The task is to find the shear strain between [110] and [001] at which NaTaO3 (cubic perovskite) has a minimum direct gap of 2.91 eV. A result within 0.01 eV counts. We use LDA in GPAW 26.7.0. The answer must come from the settings we can actually run. Those are 0, +1.5, +3 and +4.5 %, and only those.

The first run is at 0 %. It gives 3.00 eV.
We started at the extreme setting. The value was too high. So we can only move in one direction, and +3 % comes next. It gives 2.91 eV.
That is within the tolerance, so the search ends.